### Finding a crystal with a given elastic constant C11 among crystals with the zinc-blende structure

Which of 10 crystals with the zinc-blende structure has an elastic constant C11 of 80 GPa, within 5 GPa? To find out, we calculate the elastic constant C11 with PBE+D3(BJ) in GPAW for one candidate after another. For each candidate, the mean nearest-neighbour distance from earlier calculations is as follows.

```
candidate,mean nearest-neighbour distance (Å)
AlAs,2.4564
GaAs,2.4689
GaP,2.3762
MgTe,2.7735
CdTe,2.8131
GaN,1.9798
CdSe,2.6426
HgTe,2.8336
ZnTe,2.6298
ZnO,1.9856
```

For crystals with the zinc-blende structure, earlier results suggest that a larger mean nearest-neighbour distance usually comes with a lower elastic constant C11, and the search follows this. Starting with MgTe, we obtain 47 GPa. Too low. Moving to a smaller mean nearest-neighbour distance, the search takes ZnTe, at 2.6298 Å, which returns 70 GPa. The value lies below the target. The next candidate, GaAs, has a smaller mean nearest-neighbour distance of 2.4689 Å and yields 108 GPa. No candidate was found. Going by the results collected and the rule used to choose candidates, a crystal that meets the target would have a mean nearest-neighbour distance between 2.4689 Å and 2.6298 Å. None of the candidates still untried falls there. The best result, 70 GPa, belongs to ZnTe.